**Adjusting biaxial strain in the (0001) plane to reach a set electronic permittivity for GaN (wurtzite)**

The electronic permittivity of GaN (wurtzite) is to be brought to 5.92 (tolerance 0.01) by varying the biaxial strain in the (0001) plane. Each run uses PBE+D3(BJ) in VASP 6.6.1. All structures had been relaxed with PBE prior to the calculations. Runs can be set up at -1.5, -0.75, 0, +0.75 and +1.5 %. Intermediate settings are not possible.

At +1.5 % the first run gives 6.14.

The starting setting was the end of the available range, and its value was too high. The search can move in one direction only. Next: +0.75 %, giving 6.05.

A straight line through the last two runs reaches the target at about -0.33 %. Nearest available setting 0 %: 5.98.

The last two runs, joined by a straight line, put the target near -0.64 %. At -0.75 %, the nearest setting, the result is 5.92.

That meets the target 5.92 within tolerance. Search stopped after four runs.

The table gives every run in order of execution.

| strain (%) | electronic relative permittivity |
|---|---|
| 1.5 | 6.14 |
| 0.75 | 6.05 |
| 0 | 5.98 |
| -0.75 | 5.92 |